# InB3SbN3 (Pmm2): choice of pressure for a target lattice parameter b

This entry looks for the pressure at which InB3SbN3 (Pmm2) has a lattice parameter b of 5.58 Å, within 0.06 Å. The runs use PBE+D3(BJ) in VASP 6.6.1. The settings that can be computed are 0, 2, 4, 6 and 8 GPa.

The first calculation is done at 6 GPa. It gives 5.70 Å. The value so far is too high. It is known that pressure usually shortens the lattice parameters. The next setting is therefore 8 GPa. It gives 5.55 Å. The search ends here, after two runs. The result is within the tolerance.